Search over pressure for the target mean nearest-neighbour distance of Al3InN4 (P-43m)

This entry tracks a search for the pressure that brings the mean nearest-neighbour distance of Al3InN4 (P-43m) to 1.9435 Å, within 0.0008 Å, using PBE calculations in GPAW 26.7.0. Bear in mind that we can only look at 0, 1.5, 3 and 4.5 GPa, since those are the settings for which runs can be done here.

The first run, at 0 GPa, gives 1.9550 Å. The value so far is too high. Since pressure usually brings the atoms closer together, the next setting to try is 3 GPa, which gives 1.9441 Å. That is close enough to the target of 1.9435 Å, and the search ends.